This memo sets out a search for the biaxial strain in the (0001) plane giving TaGe2 (P6_222) a volume per atom of 16.975 Å³ within 0.030 Å³, using PW91 calculations in VASP. For this study, calculations are possible at 0, +0.75, +1.5 and +2.25 % and at no other setting.

A first calculation at 0 % yields 16.580 Å³.

The result stands too low, and stretching a crystal usually gives it more volume. On that basis +0.75 % is chosen next and gives 16.787 Å³.

A straight line through the last two runs suggests +1.43 %. The nearest setting that can be used is +1.5 %, giving 16.994 Å³.

The value falls within tolerance, which concludes the search after three runs.